Films that contain tin screened by ionisation energy

This search looked among 10 films that contain tin for one with an ionisation energy of 5.01 eV, within 0.06 eV. Candidates were calculated one after another using HSE06 in VASP. Relaxed structures were taken from prior PBE calculations.

Values of the band gap were available from earlier calculations for all candidates. They are collected in the table below.

| candidate | crystal structure | film | band gap (eV) |
|---|---|---|---|
| Rb2SnBr6(111) | Fm-3m | 12.7 Å | 2.55 |
| MgSnPb4S6(110) | P2/m | 3.6 Å | 0.79 |
| Si5SnC6(10-10) | P31m | 14.3 Å | 2.60 |
| Si3Sn(11-20) | R3m | 10.2 Å, H-capped | 1.63 |
| Sn4PbSe5(100) | I4/mmm | 8.6 Å | 1.30 |
| SiSn(100) | Pmm2 | 10.7 Å, H-capped | 1.49 |
| Si2Sn(11-20) | P3m1 | 8.3 Å, H-capped | 1.82 |
| SiSnC2(11-20) | P6_3mc | 8.4 Å | 1.10 |
| Si2SnO6(001) | – | 8 Å, Sn at the surface | 1.62 |
| Si4GeSn(010) | Imm2 | 8.1 Å, H-capped | 1.58 |

For films that contain tin, earlier results indicated that the ionisation energy is mostly higher where the band gap is larger. This was used to pick candidates. The search began with SiSn(100), whose ionisation energy came out as 4.88 eV. The value fell short of the target, so the search moved to a larger band gap, taking Si4GeSn(010) (1.58 eV). It gave 4.90 eV. Being too low, this pointed to a crystal with a larger band gap. The choice was Si3Sn(11-20), with 1.63 eV, and it gave 4.98 eV. With this, the crystal matching 5.01 eV had been found, after three runs.